### Pressure as a route to a target band gap in TlS (I4/mcm)

The pressure is varied until the band gap of TlS (I4/mcm) comes to 0.212 eV, within 0.040 eV. The runs use r2SCAN in GPAW. A run can be set up at 0, 2, 4 and 8 GPa, but not at any other setting.

The first setting is 8 GPa, and it gives 0.000 eV. The first result, from a setting at the edge of the range, falls short of the target. What is left lies on one side of that setting. The run with 4 GPa follows, and its result is 0.231 eV. That lies within the tolerance around the target of 0.212 eV. The search stops here.